The question here is which pressure brings the volume per atom of SbTe3 (R3m) to 25.88 Å³ within 0.20 Å³, and we address it with PBEsol in GPAW. Only the settings 0, 2, 4 and 8 GPa were available for the calculations, and any answer must be drawn from them.

At 0 GPa, the initial run gives 29.95 Å³. The value so far was too high. Because pressure lowers the volume per atom, the next run used 4 GPa, which gave 27.75 Å³. Drawing a straight line through the last two results places the target near 7.4 GPa. The run at 8 GPa, the nearest possible setting, gives 25.95 Å³. This meets the target of 25.88 Å³ within the tolerance, and the search stops.